### Electron affinity of CsI (rock salt) as a function of thickness of a film with (001) faces

We look for the thickness of a film with (001) faces that brings the electron affinity of CsI (rock salt) to 1.48 eV. A deviation of 0.01 eV is allowed. The method is PBEsol, in Quantum ESPRESSO 7.5. Runs are possible only at 3.8, 7.6, 11.5 and 15.3 Å.

At 3.8 Å, the first run gives 1.44 eV.

The first value was too low, and it came from an end setting. Only one direction is open. The next run uses 7.6 Å and gives 1.48 eV. This is within the tolerance. The search ends.